### Screening crystals of space group Immm for a target volume per atom

I want to find, among 8 crystals of space group Immm, one with a volume per atom of 10.8 Å³, within 0.4 Å³. I compute the candidates one after another with PBE in VASP.

The candidates and their known mean atomic masses:

```
candidate  mean atomic mass (u)
AlSb                       74.4
Zr2NbN3                    52.9
Ge7Se5S2                   69.1
ZrHf2S6                    71.2
MgHfB4                     41.0
Ti2NbVO8                   30.6
Al2Ga                      41.2
Ca2PdO3                    39.1
```

I guide the choice by a trend seen in earlier results for crystals of space group Immm: those with a higher mean atomic mass mostly have a larger volume per atom. I start with Al2Ga. Its volume per atom comes out as 17.1 Å³. Since the result exceeds the target, I choose Ti2NbVO8, with a lower mean atomic mass of 30.6 u. It yields 10.9 Å³. That matches the target of 10.8 Å³ within the tolerance, and I stop after two runs.